# Screening of crystals of space group R-3m for a given density

Task: find which of 12 crystals of space group R-3m has a density of 12.33 g/cm³, within 0.40 g/cm³. The density is calculated for one candidate at a time with r2SCAN in the unnamed code.

Candidates and their known mean atomic masses:

```
candidate   mean atomic mass (u)
SiB4                       14.27
Hf3C2                     111.90
HfNbC2                     73.85
Li2Ga4PtRh                 73.85
NaLuO2                     57.49
NiPdO2                     49.28
Y4GaAgHg2                 116.80
AlW2C                     101.67
RuW                       142.45
ZrFe6Ge4                   65.16
Mg3ZnC4N8                  18.65
Y4InN5                     54.05
```

For crystals of space group R-3m, earlier results link a higher mean atomic mass to a mostly higher density. The next candidate is chosen on that basis.

Mg3ZnC4N8 is calculated first and gives 2.87 g/cm³. The result is too low. Hf3C2, with a higher mean atomic mass (111.90 u), follows and gives 12.47 g/cm³. This crystal meets the target, and no further candidates need to be checked.